The question is which strain along [11-20] under uniaxial stress brings the transverse strain of Mg2AsI (R3m) to -1.0 %, within 0.1 %. Calculations with SCAN in VASP answer it. The set of possible settings is limited to -3, -1.5, +1.5 and +3 %.

The first run, at -3 %, gives 1.0 %. The value so far is too high. It is known that a crystal that is stretched in one direction usually shrinks across it. This points to -1.5 %. The run there gave 0.5 %. A straight line through the last two results points to roughly +3.0 %. The next run uses +3 %, the nearest setting. It yields -1.0 %. This is close enough to -1.0 %. The search is complete.